At which strain along [100] under uniaxial stress does the volume per atom of TiGeO4 (P2_1/c) reach 9.72 Å³, within 0.01 Å³? Runs with PET-MAD-S 1.6+D3(BJ) in UPET 0.3.1 answer this. Runs are restricted to -4.5, -3, -1.5 and 0 %, and the search is confined to these settings.

The first run, at 0 %, gives 9.78 Å³. It is known that stretching a crystal usually gives it more volume. Because the current value is too high, the next run used -3 % and obtained 9.66 Å³. The last two runs, joined by a straight line, point to about -1.5 %. At -1.5 %, the nearest available setting, the result is 9.72 Å³. Since the result is within the tolerance, the search ends.